The task: find the biaxial strain in the (001) plane at which In8Te2Se3S3 (Pm) has a volume per atom of 30.04 Å³, to within 0.03 Å³. We compute with PBE+D3(BJ) in GPAW. Only 0, +0.5, +1 and +1.5 % are available as settings for the runs.

The first run, at 0 %, gives 29.53 Å³.
The current result is too low. We use the fact that stretching a crystal usually gives it more volume and choose +0.5 % as the next setting. This run gives 29.70 Å³.
A straight line through the last two runs reaches the target at about +1.50 %. The nearest available setting, +1.5 %, gives 30.05 Å³.
This matches the target 30.04 Å³ within the tolerance, so no further run is needed. The search uses three runs.